Which of 11 crystals that contain titanium has a density of 7.718 g/cm³, within 0.200 g/cm³? I calculate the density with PW91 in VASP, one candidate at a time.

The following table gives the known mean atomic mass of every candidate.

```
candidate	structure	mean atomic mass (u)
Y2TiSnO6	R32	44.0
ZrTiPb2O6	P4mm	64.9
MgTiO3	R-3	24.0
HfTiO4	P4/nbm	48.4
HfTiN2	P-6m2	63.6
ZrTi3N4	Pm-3m	36.4
TiAl8Co4	I4/mmm	38.4
TiCo	CsCl type	53.4
TiNi	CsCl type	53.3
HfTiPb2O6	Pmm2	73.7
HfTiWC	P-6m2	105.6
```

In earlier results for crystals that contain titanium, the mean atomic mass and the density mostly rise together: a higher mean atomic mass usually means a higher density. I let this guide the search.

Starting with Y2TiSnO6, I find 4.876 g/cm³.

Since the value is too low, I move to ZrTiPb2O6, whose mean atomic mass is higher at 64.9 u. The result is 7.597 g/cm³.

So this crystal is the one I wanted, and I stop here.